# SnS2 (R-3m): setting the band gap by share of S replaced by Se

At what share of S replaced by Se does the band gap of SnS2 (R-3m) reach 1.364 eV, within 0.010 eV? Calculations with HSE06+D3(BJ) in VASP 6.6.1 answer this. The structures were relaxed beforehand with r2SCAN+D3(BJ), a different method. Only a limited set of settings is available. It consists of 0, 33.3, 66.7, 91.7 and 100 %.

First try: 100 %. This gives 1.303 eV. Because the first run sat at the end of the range and came out too low, only one side can be searched. 66.7 % is tried next. It yields 1.400 eV. Results at 66.7 % and 100 % bracket the target. We try 91.7 %, which lies between them, and get 1.366 eV. The result matches 1.364 eV within the tolerance. We stop here.

For reference, every run is listed below in sequence.

| share replaced (%) | band gap (eV) |
|---|---|
| 100 | 1.303 |
| 66.7 | 1.400 |
| 91.7 | 1.366 |